## How the thickness of a film with (110) faces sets the electron affinity of AlAs (zinc blende)

Here we want to know what thickness of a film with (110) faces brings the electron affinity of AlAs (zinc blende) to 4.52 eV, within a tolerance of 0.03 eV. Each step is a calculation with PBEsol using GPAW. In this tutorial, the only settings we can run are 6.1, 10.1, 14.2 and 18.2 Å.

To begin, a run at 6.1 Å yields 5.15 eV. The first run already used a setting at the end of the range, and its value came out too high. That leaves only the settings on one side of it, so the next run uses 14.2 Å. It gives 4.61 eV. The direction was right, yet the step was too small. Going on to 18.2 Å gives 4.50 eV. Since this lies within the tolerance, no further runs are needed.

Here is a summary of all the runs, arranged in the order in which they were performed.

| thickness (Å) | electron affinity (eV) |
|---|---|
| 6.1 | 5.15 |
| 14.2 | 4.61 |
| 18.2 | 4.50 |